## Exercise: screening crystals that contain germanium by minimum direct gap

We look for a crystal with a minimum direct gap of 2.76 eV, give or take 0.08 eV, among 10 crystals that contain germanium. The calculations use PBE+D3(BJ) in VASP 6.6.1 and are done for one candidate at a time. From earlier calculations we already know the mean nearest-neighbour distance of every candidate. These values are collected in the following table.

```
candidate  structure  mean nearest-neighbour distance (Å)
ZrHfGe2O8       Pmm2                               1.9499
Mg2ZrGeO6       Pmm2                               1.9046
GeSe2           Ibam                               2.3941
GeF4          I4/mmm                               1.7970
K2GeBr6       P2_1/c                               2.6960
GeC         P6_3/mmc                               1.8616
GeS2       CdI2 type                               2.4136
GeSnS4          P2/m                               2.4626
GeSiC2         P-6m2                               1.8251
GeSb2O5         Imm2                               1.9286
```

We can be guided by a trend seen before in crystals that contain germanium: those with a larger mean nearest-neighbour distance mostly have a smaller minimum direct gap.

Starting with GeSe2, we find a minimum direct gap of 0.85 eV. This is too low, so we turn to a crystal with a smaller mean nearest-neighbour distance: GeF4, with 1.7970 Å. It gives 4.01 eV. From a straight line through the last two results we estimate a mean nearest-neighbour distance of 2.0332 Å. The nearest candidate left is ZrHfGe2O8, with 1.9499 Å, giving 1.08 eV. A straight line through the last two results puts the target at a mean nearest-neighbour distance of about 1.8622 Å. Of the remaining crystals, GeC comes nearest (1.8616 Å), and it gives 1.29 eV. The value falls short, which points to a crystal with a smaller mean nearest-neighbour distance. For GeSiC2 (mean nearest-neighbour distance 1.8251 Å) the calculation yields 1.53 eV. At this point the search stops without a match. From the results so far and the rule that guided the search, the crystal we want should have a mean nearest-neighbour distance between 1.7970 Å and 1.8251 Å, yet none of the untried candidates falls in that range. The closest result came from GeSiC2, with 1.53 eV.